# Identifying a crystal with the required minimum direct gap from among crystals that contain cadmium

Which of 12 crystals that contain cadmium has a minimum direct gap of 2.87 eV, within 0.09 eV? Candidates are calculated one by one, using PBEsol in VASP 6.6.1.

The table below lists the mean nearest-neighbour distance of every candidate, as obtained in earlier calculations.

| candidate | structure | mean nearest-neighbour distance (Å) |
|---|---|---|
| CdCN2 | I-42d | 1.4709 |
| Ca2CdO3 | P-3m1 | 2.3632 |
| Cd4HgSe5 | I-4 | 2.6389 |
| AlGaCdS4 | I-4 | 2.3033 |
| HfCd2GeO6 | R3 | 1.9819 |
| CdSe | zinc blende | 2.6371 |
| Cd2PbTe3 | Imm2 | 2.8569 |
| MgZn3Cd3Se7 | R3m | 2.5029 |
| Cd5TeSe2S2 | I-4m2 | 2.6063 |
| MgZn2Cd3Te6 | P3m1 | 2.7252 |
| MgSc4CdSe8 | F-43m | 2.6134 |
| CdSe2 | Pa-3 | 2.5181 |

For crystals that contain cadmium, previous results indicate that the minimum direct gap is mostly smaller where the mean nearest-neighbour distance is larger. The choice of the next candidate follows this trend.

The first calculation, for HfCd2GeO6, yields 2.07 eV.

Next comes CdCN2, chosen for its smaller mean nearest-neighbour distance of 1.4709 Å because the last result was too low, and it yields 2.86 eV.

The result lies within tolerance of the target of 2.87 eV, so the search closes with this crystal.